The candidates are 10 crystals that contain tin, and the target is a volume per atom of 22.576 Å³, within 0.600 Å³. Calculations with rev-vdW-DF2 in VASP treat them one at a time. The mean atomic mass of each candidate is already known and listed below.

```
candidate,mean atomic mass (u)
Si3Sn2Pb2C3 (P3m1),77.21
SnTe (R-3m),123.16
SiSnSbN (P3m1),70.64
PtSn4Se10 (P-3m1),97.31
Sr2Sn2As3Cl3 (Cm),74.38
SnPbTeSe2 (R3m),122.29
SnH4N2F2 (C2/m),20.97
Sn4TeSe2S (Pm),99.06
MnSnN2 (P3m1),50.42
GeSnTe2 (P4mm),111.63
```

The choice is guided by earlier results for crystals that contain tin: in these, a higher mean atomic mass mostly comes with a larger volume per atom. The search opens with Sn4TeSe2S, at 28.229 Å³. The next candidate, Sr2Sn2As3Cl3, has a lower mean atomic mass of 74.38 u, chosen because the last result was too high. Its result is 27.682 Å³. With the result above the target, the search moves to a lower mean atomic mass and takes MnSnN2 (50.42 u), which gives 14.717 Å³. The last two results, taken along a straight line, suggest a mean atomic mass of roughly 64.94 u. Among the candidates left, SiSnSbN with 70.64 u is the closest match and gives 25.284 Å³. At this point the search is closed without a result. Its guiding rule and the values obtained so far require mean atomic mass between 50.42 u and 70.64 u. The untried candidates all lie outside this window. The nearest computed value was SiSnSbN's, at 25.284 Å³.